Among 12 crystals of two elements, which reaches a maximum zone-centre phonon frequency without LO shift of 324.85 cm⁻¹ to within 20.00 cm⁻¹? VASP calculations with PBE+D3(BJ), one candidate at a time, will tell.

Previous calculations provide the volume per atom for each candidate, shown in the table.

```
candidate     structure  volume per atom (Å³)
Al2S3             P-3m1                  18.1
HgTe             P3_221                  30.4
Bi2Te3             R-3m                  33.6
CaCl2              R-3m                  27.2
PtPb2            I4/mmm                  24.1
HfS2             P6_3mc                  21.8
BN             wurtzite                   5.9
TiTe2         CdI2 type                  25.1
Mg2Ge      antifluorite                  21.1
BaCl2             P-62m                  29.2
NbSe2         CdI2 type                  20.7
Cu2O              Pn-3m                  12.9
```

The volume per atom serves as a guide here, since earlier results for crystals of two elements show that a larger volume per atom mostly comes with a lower maximum zone-centre phonon frequency without LO shift.

Bi2Te3 comes first and gives 140.82 cm⁻¹. Too low, so next comes a crystal with a smaller volume per atom: BaCl2, at 29.2 Å³. It gives 219.81 cm⁻¹. From the last two results, a linear estimate puts the target near a volume per atom of 23.3 Å³. The next candidate is therefore PtPb2, with 24.1 Å³. It gives 103.73 cm⁻¹. With PtPb2 the result moved the wrong way, which shows that the volume per atom does not account for everything. Since that is too low, Al2S3, with a smaller volume per atom of 18.1 Å³, is next. Result: 472.73 cm⁻¹. The linear estimate is a volume per atom of about 20.5 Å³. Of the remaining candidates, NbSe2 comes closest with 20.7 Å³, and it gives 310.86 cm⁻¹. This crystal is the one sought, and the search ends here.